This search concerns InCuSe2 (R-3m): which biaxial strain in the (0001) plane brings its mean nearest-neighbour distance to 2.762 Å, within 0.003 Å? Each run is a calculation with HISS in the unnamed code. The available settings are limited to -1.5, 0, +1.5 and +3 %, and no runs can be made at other values.

The search begins at 0 %, with a result of 2.725 Å. As stretching a crystal usually moves its atoms apart, and the present result is too low, the setting +1.5 % lies on the appropriate side. Its run gives 2.742 Å. Drawing a straight line through the last two results places the target at about +3.3 %. The run is made at +3 %, the nearest setting, and gives 2.761 Å. The target is 2.762 Å, and this result falls within the tolerance. The search ends after three runs.